We determine, through calculations with PBEsol in VASP 6.6.1, the biaxial strain in the (001) plane at which the density of WMoO6 (Fm-3m) equals 5.426 g/cm³ within 0.020 g/cm³. Runs were possible at 0, +1, +2 and +3 % and at no other settings, which limits the question to these points.

We begin at 0 %, which yields 5.690 g/cm³. The value so far was too high. Because stretching a crystal usually lowers its density, the next run used +1 %, which gave 5.585 g/cm³. The direction was right, the distance not yet sufficient, so the next run at +2 % gives 5.482 g/cm³. A straight line through the last two runs reaches the target at about +2.5 %. The nearest available setting is +3 %, which gives 5.382 g/cm³. The target of 5.426 g/cm³ falls between the results for +2 % and +3 %, and since no setting lies between these two, the search stops here without success. Of the pair, +3 % comes closest, at 5.382 g/cm³. A linear estimate between the two gives about +2.6 %.